Goal: a density of 7.48 g/cm³ for InAgO2 (R-3m), within 0.04 g/cm³, by choice of share of In replaced by Bi. The runs are done with PBE in the unnamed plane-wave code. Only the settings 0, 33.3, 66.7 and 100 % are available for runs.

The search begins at 100 %, with a result of 7.64 g/cm³. The first result, taken at an end of the range, was too high. This leaves only one direction open. Running with 33.3 % gives 7.22 g/cm³. A straight line through the last two points hits the target at about 75 %. At 66.7 %, the closest available, we obtain 7.47 g/cm³. The result lies within the tolerance, and the target of 7.48 g/cm³ is met after three runs.